## Searching among crystals of space group P4_2/mmc for a given elastic constant C44

Which of 12 crystals of space group P4_2/mmc has an elastic constant C44 of 66.8 GPa, within 4.0 GPa? The elastic constant C44 is calculated with PBEsol in the unnamed plane-wave code, one candidate at a time.

The formation energy of each candidate is known from earlier calculations and is listed below.

```
candidate   formation energy (eV/atom)
AgSnAs                            0.24
LiPbP                            -0.13
CuO                              -0.61
LiPbN                             0.19
BaSrHfTiO6                       -3.31
TaW3                              0.06
TaPtMo2                          -0.22
NbPtMo2                          -0.22
BaSrHfSnO6                       -2.86
BaSrHfPbO6                       -2.56
LiPbAs                           -0.17
AlWMo2                           -0.19
```

In earlier results for crystals of space group P4_2/mmc, the formation energy and the elastic constant C44 mostly move in opposite directions: a higher formation energy comes with a lower elastic constant C44. The search uses this.

1. The first candidate is BaSrHfSnO6. Its elastic constant C44 comes out as 88.1 GPa.
2. To bring the value down, a candidate with a higher formation energy is taken: CuO, at -0.61 eV/atom. The result is 10.5 GPa.
3. By a linear estimate from the last two results, the target corresponds to a formation energy near -2.24 eV/atom. BaSrHfPbO6, with -2.56 eV/atom, is the closest remaining candidate and gives 68.8 GPa.

The result matches the target of 66.8 GPa within the tolerance. This crystal is the one looked for.